Crystals of three elements: finding a crystal by its density

Task: pick out, from 11 crystals of three elements, one with a density of 6.32 g/cm³ (within 0.30 g/cm³). The density comes from PBEsol runs in VASP, one crystal per run. For each candidate we already have the mean atomic mass:

| candidate | structure | mean atomic mass (u) |
|---|---|---|
| Fe3Ni8Pt | Pmmm | 69.35 |
| K2IF | P4/mmm | 56.02 |
| Mn3Co4Ni | Amm2 | 57.40 |
| Fe6Co5Pd | Pmmm | 61.35 |
| InAuO | Cmme | 109.26 |
| Ta2CS | Amm2 | 101.49 |
| TiAlCu2 | Heusler | 50.49 |
| Ag6HgCl8 | Fm-3m | 75.43 |
| ScAl5N6 | P-4m2 | 21.99 |
| Cd6SeS5 | P-3m1 | 76.14 |
| Si8Sn5C | R3m | 59.30 |

Earlier results for crystals of three elements show a pattern. Those with a higher mean atomic mass mostly have a higher density. This guides our choice.

First up is Fe3Ni8Pt, with a result of 10.41 g/cm³. The result is above the target. We move to TiAlCu2, with a lower mean atomic mass of 50.49 u. Its result is 6.33 g/cm³. That is the crystal we wanted. It took two runs.